The minimum direct gap of 14 crystals that contain lead is calculated one by one with PBEsol (GPAW) until one reaches 2.21 eV within 0.08 eV. Geometry from a prior relaxation with PBE. Table of candidates with mean atomic mass, known in advance:

```
candidate,mean atomic mass (u)
HfSnPb2O6 (Pmm2),80.76
Pb2SeS (Pmm2),131.36
ScTaPd2Pb2 (R3m),142.19
Pb5SeS4 (Immm),124.32
SnPb2Te2Se (Imm2),144.55
ScTaPb2S6 (C2/m),83.27
ZnHgPb6S8 (P2/m),110.35
ZnHgPb6Te8 (P2/m),158.12
SnPbTe2 (Pmm2),145.28
ZrHfPb2O6 (P4/mmm),78.01
CdPbF4 (P4/mmm),65.93
Sr2SnPbO6 (C2/m),59.71
Pb8Te3Se3S2 (Pmm2),146.34
SrTi2PbO6 (P4/mmm),48.65
```

The choice of candidates relies on earlier results for crystals that contain lead, in which a higher mean atomic mass has mostly come with a smaller minimum direct gap.

Run 1, SnPbTe2: minimum direct gap 0.15 eV.

To bring the result up, CdPbF4 is calculated next, with a lower mean atomic mass of 65.93 u. It gives 3.41 eV.

Estimate by straight line: mean atomic mass ≈ 95.14 u. Next ScTaPb2S6 (83.27 u): 0.65 eV.

A line through the last two points gives mean atomic mass near 73.47 u. ZrHfPb2O6, at 78.01 u, is nearest. Result 2.27 eV.

ZrHfPb2O6: 2.27 eV. Meets 2.21 eV. Done after four runs.